At which shear strain between [100] and [001] does IrRu5WMo (Amm2) have a mean nearest-neighbour distance of 2.639 Å, to within 0.002 Å? Calculations with MS2 in VASP 6.6.1 are used to answer this. At present, the calculations can be carried out at 0, +1.2, +2.4 and +3.6 % only.

The search begins at 0 %, which gives 2.664 Å.

Starting from an end setting gave a result that is too high. The search therefore proceeds in the one direction left open, to +2.4 %, where the result is 2.638 Å.

Being within the tolerance, this result concludes the search.